Goal: a band gap of 4.86 eV (tolerance 0.20 eV) among 17 crystals that contain germanium. Method: HSE06@PBE in GPAW 26.7.0, one candidate per run. Structural relaxation was done separately, with PBE, before these runs.

Below, each candidate is shown with its mean atomic mass, known in advance.

| candidate | structure | mean atomic mass (u) |
|---|---|---|
| Si3Ge | Imm2 | 39.2 |
| Si5Ge6Sn | P-4m2 | 57.9 |
| GeSn3O8 | P3 | 46.4 |
| SiGeO4 | P3 | 27.5 |
| Hf3GeO8 | P2/m | 61.3 |
| Hf2GeSn3N8 | Pm | 64.1 |
| GeSnTeSe | R3m | 99.5 |
| MgZn3Ge2Sn2N8 | P1 | 44.7 |
| GeSe2 | I-42d | 76.9 |
| Si3GeSnPbN8 | Pm | 42.5 |
| LiAgGeO3 | Pmm2 | 39.2 |
| HfSiGe2N4O2 | P1 | 44.0 |
| BaGeF6 | R-3m | 40.5 |
| RbGeI3 | cubic perovskite | 107.8 |
| Cs2GePbBr6 | P4/mmm | 102.5 |
| SiGe3O8 | P3m1 | 31.2 |
| SiGe3Pb4C8 | I-4m2 | 73.2 |

Among crystals that contain germanium, earlier results indicate that a higher mean atomic mass usually comes with a smaller band gap. This tells me which candidate to try.

I started with GeSnTeSe and obtained 0.63 eV. To bring the value up, I picked GeSn3O8, with a lower mean atomic mass (46.4 u), and got 3.74 eV. The result is below the target. Next came SiGe3O8, with a lower mean atomic mass of 31.2 u, which gave 4.76 eV. This crystal is the one I was looking for.